Among 10 films with (100) faces, we look for one with a density of states near the Fermi level of 0.696 states/eV per atom, to within 0.007 states/eV per atom. Calculations use optB88-vdW in CP2K 2026.2, one candidate per run. We start from the mean nearest-neighbour distance of each candidate, known from earlier calculations:

<table>
<tr><th>candidate</th><th>crystal structure</th><th>film</th><th>mean nearest-neighbour distance (Å)</th></tr>
<tr><td>NiPt2IrSi4(100)</td><td>–</td><td>7 Å, Ni at the surface</td><td>2.336</td></tr>
<tr><td>Ta2Ni5Pd5Si5Ge3(100)</td><td>–</td><td>8 Å, Ta at the surface</td><td>2.386</td></tr>
<tr><td>ScHf3Si4(100)</td><td>–</td><td>14 Å, Sc at the surface</td><td>2.565</td></tr>
<tr><td>Zr2Ni5Pd5Si5Ge3(100)</td><td>–</td><td>8 Å, Zr at the surface</td><td>2.396</td></tr>
<tr><td>PdSi(100)</td><td>Pnma</td><td>11.1 Å</td><td>2.441</td></tr>
<tr><td>Sr2Pb3(100)</td><td>P4/mbm</td><td>8.4 Å</td><td>3.298</td></tr>
<tr><td>HfSi(100)</td><td>–</td><td>14 Å, Hf at the surface</td><td>2.559</td></tr>
<tr><td>NiCu5(100)</td><td>C2/m</td><td>4.1 Å</td><td>2.485</td></tr>
<tr><td>ZrSi(100)</td><td>Pnma</td><td>13.9 Å</td><td>2.600</td></tr>
<tr><td>PtIrSi2(100)</td><td>–</td><td>7 Å, Ir at the surface</td><td>2.371</td></tr>
</table>

Earlier results for films with (100) faces show that those with a larger mean nearest-neighbour distance mostly have a higher density of states near the Fermi level. We use this to guide the choice.

The first candidate is ZrSi(100), with a density of states near the Fermi level of 0.560 states/eV per atom.

The result is below the target, which points to a crystal with a larger mean nearest-neighbour distance. For Sr2Pb3(100), with a mean nearest-neighbour distance of 3.298 Å, the value obtained is 0.694 states/eV per atom.

This crystal meets the target, and the search ends after two runs.